## Finding the biaxial strain in the (0001) plane that gives a target mean nearest-neighbour distance for AlInP2 (R3m)

Question: at what biaxial strain in the (0001) plane does the mean nearest-neighbour distance of AlInP2 (R3m) reach 2.4461 Å, within 0.0010 Å? I answered this with PBE calculations in the unnamed plane-wave code. Only -2, -1, 0, +1 and +2 % can be run, and nothing in between.

The initial calculation at 0 % gives 2.4429 Å.

The last value is too low, and stretching a crystal usually moves its atoms apart. The next setting is therefore +1 %, with a result of 2.4502 Å. No setting hits the target. 0 % and +1 % are neighbours and bracket 2.4461 Å, but neither result is within the tolerance. The closest is 0 %, at 2.4429 Å. Linear interpolation between the two puts the target at about +0.4 %.